The strain normal to the plane of Ti3Au (Pm-3n) should come to -0.679 %, give or take 0.100 %. We vary the biaxial strain in the (001) plane and compute the strain normal to the plane with r2SCAN in VASP 6.6.1. Calculations exist for -2, -1, +1 and +2 % and for no other settings.

The first run, at +2 %, gives -1.287 %. The current value is too low, and a crystal that is stretched in a plane usually gets thinner across it. We therefore try +1 % and get -0.650 %. That is close enough to -0.679 %. The search stops after two runs.